Control of the minimum direct gap of Sc3Al2GaN6 (Amm2) by way of the biaxial strain in the (100) plane

For Sc3Al2GaN6 (Amm2), the minimum direct gap is to be brought to 1.385 eV, within 0.030 eV, by varying the biaxial strain in the (100) plane. Calculations with LDA in CP2K supply the values. Prior to the calculations, each structure was relaxed using r2SCAN. No setting other than -2.4, -1.2, 0, +1.2 and +2.4 % is available for a run.

Starting at -2.4 %, the calculation returns 1.996 eV.

A value too high at the extreme setting leaves settings on one side only. Of these, 0 % comes next. Its result is 1.694 eV.

By a linear estimate from the two most recent runs, the target lies at about +2.5 %. At +2.4 %, the nearest available setting, the result is 1.377 eV.

The target was 1.385 eV. This result is within the tolerance, so no further run is needed.